### Finding the biaxial strain in the (0001) plane that gives Mg3P2 (P-3m1) the wanted in-plane stress

For Mg3P2 (P-3m1), I searched for the biaxial strain in the (0001) plane that gives an in-plane stress of −0.681 GPa, within 0.100 GPa. The runs used PET-OMat-S in UPET. At the moment the only settings I can compute are -1, -0.5, +0.5 and +1 %.

The first run, at +1 %, gives 1.396 GPa.
The current value is too high. The relevant fact here is that more stretching needs more tensile stress. Following it, the next setting is −0.5 %. That run gives −0.732 GPa.
This one is within the tolerance. The search is finished.